Target: a mean nearest-neighbour distance of 2.265 Å for BeIBr (Ima2), within 0.001 Å. Variable: biaxial strain in the (001) plane. Method: PBE+D3(BJ) in the unnamed plane-wave code. The set of possible settings is fixed. It consists of -3.6, -2.4, -1.2 and 0 %.

First run: -2.4 %, giving 2.258 Å.
Because stretching a crystal usually moves its atoms apart and the current value is too low, the next setting to try is -1.2 %. This yields 2.261 Å.
The last two runs define a straight line. It hits the target near +0.4 %. The run at 0 %, the nearest setting, gives 2.265 Å.
The target was 2.265 Å. This result is within the tolerance, so the search ends.